For B2PN (single layer), the strain along a shortest lattice vector under uniaxial stress is varied until the ionisation energy reaches 5.71 eV within 0.02 eV. Each run is an HSE06 calculation in VASP 6.6.1. The geometries come from an earlier relaxation with PBE. The data set covers -1.6, -0.8, 0, +0.8 and +1.6 % and no intermediate settings.

The first run, at 0 %, gives 5.56 eV. The value is below the target. With only one run, the direction is not yet known, so +1.6 % is tried next and gives 5.71 eV. Since this lies within the tolerance of the target, no further runs are needed.